Our task is to find the share of Cd replaced by Zn at which Cd4Te2SeS (Amm2) has a mean nearest-neighbour distance of 2.61 Å, within 0.01 Å. Calculations with SevenNet-l3i5, run in SevenNet, will answer it. The choice is restricted to 0, 25, 50, 75 and 100 %, since these are the only settings at which a run can be made.

At 0 %, the starting point, the result is 2.69 Å. Starting at an end of the range gave a value that was too high. That leaves a single direction to search in, and the next choice is 50 %. It yields 2.56 Å. The last two points, joined by a straight line, reach the target at about 31 %. At 25 %, the nearest setting, the result is 2.60 Å. This is within the tolerance, and the search ends here after three runs.

For reference, every run from the steps above is collected in the following table, in the order in which it was made.

| share replaced (%) | mean nearest-neighbour distance (Å) |
|---|---|
| 0 | 2.69 |
| 50 | 2.56 |
| 25 | 2.60 |